### Finding the shear strain between [110] and [001] that gives GaAs (zinc blende) a chosen minimum direct gap

The aim is to find the shear strain between [110] and [001] at which GaAs (zinc blende) has a minimum direct gap of 0.84 eV, to within 0.01 eV. Each trial setting is calculated with r2SCAN using VASP. Runs are available at 0, +0.75, +1.5 and +2.25 % and at no other settings.

We begin at 0 % and obtain 0.94 eV. With the first run at a limit of the range and its value too high, the remaining choices all lie on one side. The run at +0.75 % yields 0.91 eV. A straight line through the last two runs reaches the target at about +2.50 %. The nearest available setting is +2.25 %, which gives 0.84 eV. The result is close enough to the target of 0.84 eV, and no further runs are needed.

The following table gathers the runs described above, kept in the order in which they were done.

| strain (%) | minimum direct gap (eV) |
|---|---|
| 0 | 0.94 |
| 0.75 | 0.91 |
| 2.25 | 0.84 |